Using SevenNet-0 in SevenNet 0.13.0, calculate the mean nearest-neighbour distance of 12 crystals of three elements one by one until one comes to 2.763 Å within 0.020 Å. Before starting, the mean atomic mass of each crystal is available, as follows.

| candidate | mean atomic mass (u) |
|---|---|
| Nb2PbS (Imm2) | 106.27 |
| NiAg2Sn (Pm) | 98.29 |
| TaVGe4 (Pmc2_1) | 87.07 |
| FeNiSi2 (P2_1) | 42.68 |
| Al5Rh2Ru3 (P4/mmm) | 64.39 |
| GaIn3N4 (Pm) | 58.78 |
| CoCuGe2 (Pmn2_1) | 66.93 |
| Si2GeSn (P31m) | 61.88 |
| Ta3NbN4 (C2) | 86.47 |
| GaInSb2 (P3m1) | 107.02 |
| TiCoGe (P-62m) | 59.81 |
| InCu3O2 (Pmma) | 56.24 |

For crystals of three elements, a higher mean atomic mass has mostly gone with a larger mean nearest-neighbour distance in earlier results. This guides the choice here. Run 1: TiCoGe, with a mean nearest-neighbour distance of 2.464 Å. That is below the target. Moved to a higher mean atomic mass with Ta3NbN4, at 86.47 u. Result: 2.232 Å. Against the rule of thumb, Ta3NbN4 ends up further from the target. Evidently the mean atomic mass alone does not decide it. Continuing the search. Since the last result is too low, tried GaInSb2 (a higher mean atomic mass, 107.02 u) and got 2.752 Å. This is the crystal sought (target 2.763 Å). Search stopped after three runs.